## Searching crystals of three elements for a target maximum zone-centre phonon frequency without LO shift

Which of these 10 crystals of three elements has a maximum zone-centre phonon frequency without LO shift of 186.2 cm⁻¹, within 7.0 cm⁻¹? The maximum zone-centre phonon frequency without LO shift is calculated for one candidate at a time with PBE+D3(BJ) in the unnamed plane-wave code. The mean atomic mass of every candidate is already known and listed below.

| candidate | mean atomic mass (u) |
|---|---|
| HfTaSe4 (P2/m) | 112.6 |
| BiSbTe3 (R3m) | 142.7 |
| WTeSe (P-6m2) | 130.1 |
| HfTiCl8 (P2) | 51.0 |
| Hg2AsBr (R3m) | 139.0 |
| GaInSe3 (R3m) | 84.3 |
| MnPbI4 (R-3m) | 128.3 |
| AuBiBr4 (Cmmm) | 120.9 |
| Zr3HfSe8 (P-3m1) | 90.3 |
| WMoSe4 (Pmma) | 99.3 |

The choice is guided by earlier results for crystals of three elements. There, crystals with a higher mean atomic mass mostly had a lower maximum zone-centre phonon frequency without LO shift.

1. The first candidate is HfTaSe4. Its maximum zone-centre phonon frequency without LO shift comes out at 244.7 cm⁻¹.
2. The last result sits above the target. Next comes WTeSe, with its higher mean atomic mass of 130.1 u, and it gives 292.5 cm⁻¹.
3. Against the rule of thumb, WTeSe ends up further from the target. The mean atomic mass is not the only thing that matters here. Since the result is too high, we turn to BiSbTe3, which has a higher mean atomic mass (142.7 u). It gives 158.3 cm⁻¹.
4. By a linear estimate, the target needs a mean atomic mass of about 140.1 u. Among the remaining crystals, Hg2AsBr is closest at 139.0 u. Its result is 186.1 cm⁻¹.

This is the one. No further candidates are needed.